# Tuning the minimum direct gap of CdTe (zinc blende) by pressure

The aim is to find the pressure at which the minimum direct gap of CdTe (zinc blende) reaches 1.23 eV, within 0.01 eV. This is determined by a series of r2SCAN calculations in VASP. Calculations are available only at the following settings: 0, 1, 2, 3 and 4 GPa.

The first run, at 2 GPa, gives 1.30 eV. This is above the target, and a single run does not show in which direction to move. A second run is therefore made at 4 GPa, giving 1.42 eV. The last two results, joined by a straight line, point to about 0.8 GPa. Calculation at the nearest available setting, 1 GPa, returns 1.23 eV. The result lies within the tolerance, so the search is concluded.